Tuning the minimum optical phonon frequency of TiAl3 (I4/mmm) by pressure

For TiAl3 (I4/mmm), the pressure is adjusted until the minimum optical phonon frequency comes to 201.3 cm⁻¹, within 2.0 cm⁻¹. The minimum optical phonon frequency is calculated with rVV10 in VASP. Runs are available only at 0, 3, 6 and 9 GPa.

Run one is at 0 GPa and gives 197.6 cm⁻¹. The starting setting was the most extreme one available. Its value fell short of the target. Settings on the far side do not exist, so the search moved the other way. With 3 GPa, the value is 206.1 cm⁻¹. The settings 0 GPa and 3 GPa are neighbours. The target of 201.3 cm⁻¹ lies between their results. Neither result is within the tolerance. The closer one is 0 GPa, with 197.6 cm⁻¹. A straight line between the two results reaches the target at about 1.3 GPa.